Calculations with PBE in GPAW 26.7.0 are used to identify, among 10 films that contain niobium, a crystal with a density of states near the Fermi level of 0.64 states/eV per atom, within 0.02 states/eV per atom. Candidates are taken one at a time.

The candidates and their mean nearest-neighbour distances, taken from earlier calculations, are as follows.

```
candidate        crystal structure                    film  mean nearest-neighbour distance (Å)
Nb3Mo2B5(001)                    –  8 Å, Mo at the surface                               2.0497
TaNbN(100)                  P4/nmm                   7.9 Å                               2.1312
Ti3Ta2NbC6(100)               C2/m                   9.3 Å                               2.1367
Nb3W(110)                    Fm-3m                   6.9 Å                               2.7804
TaNbSe8(100)                  P422                   6.0 Å                               2.4864
NbTe2(010)                    C2/m                   3.6 Å                               2.6903
Ta2NbTe6(010)                   Cm                   3.6 Å                               2.6855
TaNbC2(11-20)                P-6m2                   3.7 Å                               2.0626
TaNbSi(11-20)                 P3m1                   8.4 Å                               2.5078
TaNbP2(100)                   Imm2                   5.0 Å                               2.4596
```

For films that contain niobium, a larger mean nearest-neighbour distance has in earlier results usually been accompanied by a higher density of states near the Fermi level. The next candidate was selected accordingly.

The first candidate is Nb3W(110), with a calculated density of states near the Fermi level of 1.15 states/eV per atom. The result lies above the target, so Ti3Ta2NbC6(100), whose mean nearest-neighbour distance is smaller at 2.1367 Å, is calculated next. It yields 0.44 states/eV per atom. This result is too low, so a crystal with a larger mean nearest-neighbour distance is taken next: TaNbP2(100), with 2.4596 Å. It gives 0.95 states/eV per atom. The search ended without a result. On the evidence of the computed values and the rule that guided the selection, the sought crystal would have a mean nearest-neighbour distance between 2.1367 Å and 2.4596 Å, but none of the remaining untried candidates falls within that range. The closest value obtained was that of Ti3Ta2NbC6(100), at 0.44 states/eV per atom.